The question addressed here was at which biaxial strain in its plane the mean nearest-neighbour distance of TiSnS4 (single layer) would equal 2.499 Å to within 0.001 Å. It was answered with MACE-MPA-0 calculations in MACE. The grid of settings comprised 0, +1, +2 and +3 % only.

The search began at 0 %, where the value was 2.491 Å.

Because stretching a crystal usually moves its atoms apart, and the result up to that point was too low, +2 % was chosen next. It gave 2.508 Å.

A straight line through the last two runs reached the target at about +0.9 %. The nearest available setting was +1 %, which gave 2.499 Å.

With this result inside the tolerance, the search ended.